### Search for the strain along [001] under uniaxial stress that gives MgZn3Cd2O6 (Cm) a target volume per atom

For MgZn3Cd2O6 (Cm), the strain along [001] under uniaxial stress is varied until the volume per atom equals 13.262 Å³ within 0.008 Å³. All runs use PBEsol in VASP. Runs can be performed at the following settings only: -3, -1.5, 0, +1.5 and +3 %.

A first run at 0 % gives 13.226 Å³.

The value so far is too low. Since stretching a crystal usually gives it more volume, +1.5 % was run next. It gave 13.261 Å³. The target of 13.262 Å³ is met within the tolerance. The search is complete after two runs.